Here the task is to find which biaxial strain in the (001) plane gives AlGaIn3As3P2 (Cm) a minimum direct gap of 0.350 eV, within 0.006 eV, and LDA calculations in CP2K 2026.2 do the work. What we have to work with is a fixed set of settings, namely 0, +1, +2 and +3 %.

We start at 0 %, which gives 0.382 eV. The first run lay at the limit of the available settings, and its value is too high. Of the settings left, +1 % is taken next. The result is 0.368 eV. Drawing a straight line through the last two points puts the target near +2.3 %, so we go to +2 %, the closest available setting, and get 0.348 eV. That is close enough, and with three runs made the search is finished.